**Finding a specified effective electron mass among crystals of space group Cc**

This protocol describes a search through 10 crystals of space group Cc for an effective electron mass of 0.25 mₑ, within 0.02 mₑ. The candidates are calculated one by one with VASP at the r2SCAN+rVV10 level. We took the crystal structures from an earlier relaxation with PBEsol. The following table gives, for each candidate, the minimum direct gap as found in earlier calculations.

| candidate | minimum direct gap (eV) |
|---|---|
| Li2GeS3 | 3.01 |
| Ag2GeS3 | 0.67 |
| ScBiO3 | 3.16 |
| In2S3 | 2.06 |
| ScInO3 | 3.01 |
| Au2GeS3 | 0.37 |
| In2Ag2GeS6 | 1.20 |
| Cu2GeS3 | 0.41 |
| HfSiN2O | 3.99 |
| Ga2S3 | 2.34 |

Previous results for crystals of space group Cc suggest a rule we can use here: a larger minimum direct gap mostly comes with a larger effective electron mass. We pick candidates accordingly.

We begin with Cu2GeS3. Result: 0.12 mₑ. That is too low, so a crystal with a larger minimum direct gap is next: In2Ag2GeS6, with a minimum direct gap of 1.20 eV. It gives 0.23 mₑ. Hence this crystal is the one we set out to find, and the search ends.